The question here is which of 9 tin-doped crystals reaches a substitution energy of 6.236 eV, within 0.200 eV. Candidates are calculated one after the other with PBEsol, using the unnamed plane-wave code.

For each candidate, the distance to the site's neighbours is already known from previous calculations. These values are listed below.

```
candidate  crystal structure                             defect  mean distance to neighbours (Å)
InS                        –  Sn-doped, sheet, cell of 36 atoms                             2.66
MgTa2O6             P4_2/mnm         Sn-doped, cell of 36 atoms                             2.06
GeSb2Te4                R-3m         Sn-doped, cell of 28 atoms                             3.06
Sc2GaInO6                 R3         Sn-doped, cell of 40 atoms                             2.11
Ge                  P4_32_12         Sn-doped, cell of 48 atoms                             2.63
BaIn9Ir2              P6/mmm         Sn-doped, cell of 24 atoms                             3.18
Ba3Nb2O8                R-3m         Sn-doped, cell of 26 atoms                             1.95
LiAlO2              P4_12_12         Sn-doped, cell of 32 atoms                             2.06
AlCu2BS4                 I-4         Sn-doped, cell of 32 atoms                             2.54
```

Among tin-doped crystals, earlier results suggest that the substitution energy mostly falls as the distance to the site's neighbours rises. The search uses this to choose the next candidate.

The search begins with Sn-doped InS, which gives 1.221 eV. To bring the result up, the search picks a crystal with a smaller distance to the site's neighbours: Sn-doped Ba3Nb2O8 (1.95 Å). It gives 7.130 eV. The last result is too high, so a crystal with a larger distance to the site's neighbours is next: Sn-doped Sc2GaInO6, whose distance to the site's neighbours is 2.11 Å. It gives 2.117 eV. The last result is too low, so a crystal with a smaller distance to the site's neighbours is next: Sn-doped MgTa2O6, whose distance to the site's neighbours is 2.06 Å. It gives 6.306 eV. It matches the target of 6.236 eV, so the search ends here.